### Matching a set volume per atom for ReMoSeS3 (P-6m2) by varying the biaxial strain in the (0001) plane

This entry records a search for the biaxial strain in the (0001) plane that brings the volume per atom of ReMoSeS3 (P-6m2) to 17.971 Å³, with a tolerance of 0.030 Å³. Each run uses PBE+D3(BJ) in VASP. Results can only be obtained for 0, +1, +2 and +3 %.

The first run, at 0 %, gives 17.546 Å³. At this stage the result is too low. It is known that stretching a crystal usually gives it more volume, so the search moved to +1 %, which gave 17.759 Å³.

The last two runs, joined by a straight line, reach the target at approximately +2.0 %. The next run is therefore at +2 %, which gives 17.957 Å³. That is close enough to the target of 17.971 Å³, and the search stops after three runs.

Each calculation mentioned above appears in the following table, ordered as it was run.

```
strain (%)  volume per atom (Å³)
0                         17.546
1                         17.759
2                         17.957
```